**How to screen films with (100) faces for a target ionisation energy**

In this example, the question is which of 11 films with (100) faces has an ionisation energy of 5.94 eV, within 0.10 eV. We calculate the ionisation energy for one candidate at a time, using r2SCAN+rVV10 in the unnamed plane-wave code. Earlier calculations give the band gap of each candidate, listed in the table below.

```
candidate           crystal structure             film  band gap (eV)
AlCu2BS4(100)                     I-4           10.1 Å            1.0
Bi2SO2(100)                      Pnnm            3.8 Å            2.0
Na3LiAgBr2Cl3(100)               Imm2            7.9 Å            2.9
WO3(100)                       P4/ncc            7.9 Å            2.4
Cu2GeSe2S(100)                 Cmc2_1           17.3 Å            0.6
Si5C(100)                       I-4m2  7.1 Å, H-capped            0.3
TiGeO4(100)                      Cmmm           12.8 Å            2.0
ThHfSi2O8(100)                  I-4m2           10.3 Å            4.7
ZrTiO4(100)                      Pmma            5.8 Å            2.6
ZrTi3O8(100)                     Cmmm            9.9 Å            1.9
Sr2Ca2BiSbO(100)                 I4mm            9.5 Å            0.2
```

Since earlier results for films with (100) faces show that a larger band gap mostly comes with a higher ionisation energy, the band gap gives us a hint about where to look. We begin with TiGeO4(100). Its calculated ionisation energy is 7.94 eV. Because the result is too high, we choose Cu2GeSe2S(100), whose band gap of 0.6 eV is smaller. Its result is 4.93 eV. Next, we draw a straight line through the last two results. It meets the target near a band gap of 1.1 eV, so we take AlCu2BS4(100), the closest remaining candidate at 1.0 eV, and get 5.79 eV. This is too low, so a crystal with a larger band gap is taken next: ZrTi3O8(100), with 1.9 eV. It gives 7.66 eV. After four runs, it is time to take stock. The rule behind the search, together with the results we have, places the wanted band gap between 1.0 eV and 1.9 eV. No candidate that is still untried lies in that range. Of everything computed, AlCu2BS4(100) came nearest, at 5.79 eV.